## Reaching a set band gap in GeS (single layer) by changing the biaxial strain in its plane

For GeS (single layer), which biaxial strain in its plane brings the band gap to 1.766 eV, within 0.010 eV? We calculate it with PBE+D3(BJ), using VASP. The settings we can actually compute are -0.75, 0, +0.75 and +1.5 %, and no others.

Run one, at 0 %: 1.558 eV. This is below the target, and one run is not enough to know which way to move. At +1.5 % the result is 1.765 eV. That lands within the tolerance around the target 1.766 eV, and we stop.